The aim is to find the biaxial strain in the (0001) plane at which AlN (wurtzite) has a band gap of 4.37 eV, to within 0.03 eV. Calculations use PBE in VASP. Runs are possible only at -1.5, -0.75, 0, +0.75 and +1.5 %.

The first run, at 0 %, gives 4.06 eV.
Too low. A second run at -1.5 % is needed to see the trend. It gives 4.36 eV.
This lies within the tolerance. The search stops here, after two runs.